At which biaxial strain in its plane does the mean nearest-neighbour distance of Nb2CO2 (single layer) come to 2.1229 Å, within 0.0010 Å? The question was answered with MACE-MPA-0 calculations carried out in MACE 0.3.16. Runs are available at -2, -1, 0, +1 and +2 % and at no other settings, which means the setting in question can only be one of these.

At 0 %, the first value obtained is 2.1337 Å. It is known that stretching a crystal usually moves its atoms apart. With the current value too high, this pointed the search toward -2 %, and the run there gave 2.1201 Å. The target now lies between the results at -2 % and 0 %, so the next run is made at -1 %, between the two, and gives 2.1265 Å. The search ended without a setting inside the tolerance. Between the neighbouring settings -2 % and -1 %, the results bracket 2.1229 Å, yet both miss it by too much. The closest is -2 % with 2.1201 Å, while linear interpolation places the target near -1.6 %.